The aim is to find the strain along [010] under uniaxial stress that brings the volume per atom of Na2GaCoO4 (C2/m) to 9.87 Å³, to within 0.01 Å³. Calculations use PBEsol in the unnamed plane-wave code. We can run at 0, +0.8, +1.6 and +2.4 % only.

First, at +2.4 %: 9.91 Å³. Next comes +1.6 %, chosen because stretching a crystal usually gives it more volume and the value so far is too high. This run gives 9.86 Å³. That is close enough to the target of 9.87 Å³, and the search stops here. An interpolation between runs gives about +1.760 % for exactly 9.87 Å³.